The question is which of these 11 crystals that contain tin has a band gap of 2.54 eV, within 0.10 eV. The band gap is calculated with PBE in Quantum ESPRESSO, one candidate at a time.

The mean nearest-neighbour distance of each candidate is already known from earlier calculations:

\begin{tabular}{lrr}
\hline
candidate & structure & mean nearest-neighbour distance (Å) \\
\hline
Ni3Sn & Fm-3m & 2.5707 \\
SnPb3TeS3 & P4/mmm & 3.0082 \\
SnSiO4 & Ima2 & 1.7314 \\
Sr2TiSnO6 & Fm-3m & 2.1494 \\
BaSrTiSnO6 & F-43m & 2.1703 \\
HfSnPb2O6 & Fm-3m & 2.2395 \\
Si2GeSnO8 & Pm & 1.8507 \\
MnNi2Sn & Heusler & 2.6233 \\
La2Au2SnAs & P-6m2 & 2.9136 \\
Ge2SnN4 & Imma & 1.9822 \\
AuPdSn2 & P-3m1 & 2.7997 \\
\hline
\end{tabular}

In earlier results for crystals that contain tin, the mean nearest-neighbour distance and the band gap mostly move in opposite directions. A larger mean nearest-neighbour distance therefore points to a smaller band gap, and that guides the choice.

I started with BaSrTiSnO6 and got a band gap of 2.87 eV. Too high. The next candidate is Ni3Sn, whose mean nearest-neighbour distance is larger at 2.5707 Å, and it gives 0.00 eV. The straight line through the two most recent results crosses the target at a mean nearest-neighbour distance of about 2.2163 Å. HfSnPb2O6, at 2.2395 Å, is the closest candidate left and gives 2.52 eV. That matches the target within the tolerance, so the search stops with this crystal.